Finding the pressure that gives PtS (P4_2/mmc) the wanted lattice parameter a

This page tracks a search: what pressure brings the lattice parameter a of PtS (P4_2/mmc) to 3.497 Å, to within 0.006 Å? The calculations use PBE in VASP 6.6.1. The workflow accepts only 0, 2.5, 5, 7.5 and 10 GPa as settings, so the answer has to come from this list.

Starting at 10 GPa, we obtain 3.407 Å. So far the result is too low. We know that pressure usually shortens the lattice parameters, so the next run uses 7.5 GPa and gives 3.435 Å. The linear estimate from the last two runs points to about 2.0 GPa, so we run the nearest setting, 2.5 GPa, and get 3.496 Å. With this result inside the tolerance, the search is complete.

The table gives the full list of runs in the order in which they were made.

| pressure (GPa) | a (Å) |
|---|---|
| 10 | 3.407 |
| 7.5 | 3.435 |
| 2.5 | 3.496 |